# Screening point defects in crystals that contain molybdenum for a given change in volume per atom

Question: which of 11 point defects in crystals that contain molybdenum has a change in volume per atom of -1.065 %, within 0.200 %? The change in volume per atom is calculated with PBE+D3(BJ) in VASP, one candidate at a time.

Earlier calculations give the distance to the site's neighbours of each candidate:

| candidate | crystal structure | defect | mean distance to neighbours (Å) |
|---|---|---|---|
| ReMo3Se8 | Pmm2 | Bi-doped, cell of 24 atoms | 2.761 |
| Mo2TeSe2S | P3m1 | 12.5% As | 2.517 |
| ReMoSn2S8 | Pmm2 | Bi-doped, cell of 24 atoms | 2.737 |
| NbWMo2S8 | Pmm2 | I-doped, cell of 24 atoms | 2.745 |
| WMoS4 | P-6m2 | In-doped, −3% biaxial strain in the (0001) plane, cell of 24 atoms | 2.536 |
| TiMoSe2S2 | P-6m2 | Br-doped, cell of 24 atoms | 2.643 |
| Mo4TeSe5S2 | P3m1 | Cl-doped, cell of 36 atoms | 2.503 |
| NbMoS4 | P-6m2 | Fe-doped, cell of 24 atoms | 2.318 |
| WMo2SeS5 | P3m1 | Al-doped, cell of 36 atoms | 2.396 |
| W3MoTe4Se4 | Pmm2 | As-doped, cell of 24 atoms | 2.539 |
| ReMoTe2S2 | P3m1 | Sb-doped, cell of 24 atoms | 2.801 |

Earlier results for point defects in crystals that contain molybdenum show that a larger distance to the site's neighbours mostly goes with a larger change in volume per atom. This guides the choice.

The search starts with Cl-doped Mo4TeSe5S2. The result is -0.092 %. Too high, so the search moves to a smaller distance to the site's neighbours. Al-doped WMo2SeS5 has 2.396 Å and gives 0.261 %. The rule of thumb fails for Al-doped WMo2SeS5. Its result lies further from the target. Other things than the distance to the site's neighbours matter too. Search continues. Next, because the value is too high, comes Fe-doped NbMoS4, whose distance to the site's neighbours of 2.318 Å is smaller. Its result is -1.169 %. This crystal meets the target. Done.